At which pressure does PbO (Pbcm) reach a lattice parameter b of 5.3587 Å, within 0.0100 Å? We settle this with r2SCAN+rVV10 calculations done in VASP. Only the settings 0, 1, 2, 3 and 4 GPa are available for runs.

A first run at 3 GPa yields 5.3033 Å. Our current value was too low. Physics helps here: pressure usually shortens the lattice parameters. That fixes the side of the next setting, 1 GPa, and the run there gave 5.4248 Å. From a linear estimate through the last two points, the target lies near 2.1 GPa. We ran the closest available setting, 2 GPa, and obtained 5.3596 Å. The value is within the tolerance, and we stopped the search at this point, after three runs in total.